My goal was a volume per atom of 11.517 Å³ for HfN (rock salt), within 0.006 Å³, by adjusting the strain along [110] under uniaxial stress. I did the calculations in GPAW at the PBEsol level. Of all the settings, only -0.8, 0, +0.8 and +1.6 % are open to me for runs.

At 0 %, the first result was 11.442 Å³. The last result was too low, and since stretching a crystal usually gives it more volume, +1.6 % was the sensible next setting. That run gave 11.520 Å³. This meets the target of 11.517 Å³ within the tolerance, and I ended the search after two runs. Exactly 11.517 Å³ should be reached near +1.538 %, interpolating between the results.